**Dependence of the volume per atom of K2S (antifluorite) on pressure**

This search addresses the pressure at which K2S (antifluorite) attains a volume per atom of 30.942 Å³ (tolerance 0.300 Å³), using VASP 6.6.1 at the PBEsol level. The accessible settings were limited to 0, 1.5, 3 and 6 GPa, and no intermediate values were considered.

A value of 33.001 Å³ results from the initial calculation at 0 GPa.
The current value was too high. Given that pressure lowers the volume per atom, a run at 1.5 GPa was carried out, and 30.937 Å³ was found.
This result is within the tolerance, so the search was concluded.